At which pressure does the volume per atom of BaZr2PbO6 (Amm2) reach 14.437 Å³, within 0.050 Å³? PBEsol calculations in CP2K answer this. The set of possible settings consists of 0, 3, 6, 9 and 12 GPa and nothing in between.

A first run at 12 GPa returns 13.762 Å³.
The current result is too low. We use the fact that pressure lowers the volume per atom and choose 6 GPa as the next setting. This run gives 14.210 Å³.
The last two runs, joined by a straight line, reach the target near 3.0 GPa. The run at 3 GPa, the nearest setting, returns 14.466 Å³.
The run at 3 GPa gives 14.466 Å³ and meets the target.